Here, PBEsol calculations in VASP 6.6.1 locate the biaxial strain in the (111) plane that gives LuH2 (fluorite) a volume per atom of 10.197 Å³ to within 0.020 Å³. Runs are possible at -1, -0.5, 0, +0.5 and +1 % only.

Starting at -0.5 %, the calculation gives 10.107 Å³.

The value so far is too low. Since stretching a crystal usually gives it more volume, the search moves to 0 %, which gives 10.186 Å³. This lies within the tolerance, so the search stops here.